Target for Be (hcp): a pressure of -9.0 GPa, within 0.3 GPa. I vary the isotropic strain and calculate each setting with r2SCAN in the unnamed plane-wave code. The settings available to me are -5.21, -0.57, +2.77 and +3.04 %, and no others.

First run at -0.57 %: 2.2 GPa. The last result is too high, and compressing the lattice raises the pressure. I therefore chose +3.04 % as the next setting. Result: -9.7 GPa. A straight line through the last two runs reaches the target at about +2.83 %. The nearest available setting is +2.77 %, which gives -8.9 GPa. This is close enough to -9.0 GPa, and the search ends.